### Finding the pressure that gives CaCdHg6S8 (P-42m) the wanted lattice parameter a

The goal is a lattice parameter a of 5.96 Å for CaCdHg6S8 (P-42m), with a tolerance of 0.01 Å, and the setting we vary is the pressure. Each run is a SevenNet-0 calculation in SevenNet. The set of possible runs is limited to 0, 2, 4 and 8 GPa.

We start at 8 GPa and get 5.77 Å. The current value is too low. It is known that pressure usually shortens the lattice parameters. Following that, the next setting is 2 GPa, with a result of 5.96 Å. Since this is within the tolerance of the target value, there is no need for another run.